# Adjusting the strain along [010] under uniaxial stress to obtain a given mean nearest-neighbour distance in ZrTiO4 (Pmmm)

I looked for the strain along [010] under uniaxial stress at which the mean nearest-neighbour distance of ZrTiO4 (Pmmm) reaches 2.021 Å, within 0.001 Å, by calculating it with r2SCAN in VASP. Only -2.4, -1.2, 0, +1.2 and +2.4 % can be used as settings.

I started at 0 %, which gives 2.009 Å. The value so far is too low. Since stretching a crystal usually moves its atoms apart, I moved to +1.2 %, which gave 2.015 Å. A straight line through the last two runs reaches the target at about +2.4 %. The nearest available setting is +2.4 %, which gives 2.020 Å. The value is within the tolerance, so the search was complete after three runs.